Aim of this experiment: find, among 11 crystals that contain hafnium, one with an effective electron mass of 0.32 mₑ (tolerance 0.06 mₑ). Method: mBJ in VASP, one candidate after the other. The crystal structures had been relaxed with PBEsol before these calculations.

For each candidate, the minimum direct gap is known from previous calculations, as listed here.

| candidate | minimum direct gap (eV) |
|---|---|
| HfTiGe2O6 (I4mm) | 3.22 |
| Li8HfO6 (R-3) | 7.41 |
| HfHgCO (P3m1) | 2.98 |
| HfO2 (P4_2/nmc) | 6.47 |
| Hf2CO6 (C2) | 6.06 |
| Hf2SiPbO8 (I-4m2) | 3.50 |
| SrCaHf2O6 (P4/mmm) | 5.57 |
| Lu2HfSiO7 (Cm) | 6.89 |
| HfZn2GeO6 (R3) | 5.02 |
| HfSnPb2O6 (P4/mmm) | 3.68 |
| HfSnPb2O6 (I4/m) | 3.53 |

For crystals that contain hafnium, earlier results indicate that the effective electron mass is mostly larger when the minimum direct gap is larger. The next candidate is chosen with this in mind.

Run 1: SrCaHf2O6, which gives 0.62 mₑ. The result is above the target. We therefore choose a candidate with a smaller minimum direct gap, namely HfZn2GeO6 (5.02 eV), and obtain 0.40 mₑ. Too high. The next candidate should have a smaller minimum direct gap, so we take HfSnPb2O6 (P4/mmm), whose minimum direct gap is 3.68 eV. Result: 0.35 mₑ. This value matches the target of 0.32 mₑ, so the crystal is the one sought, and we stop here.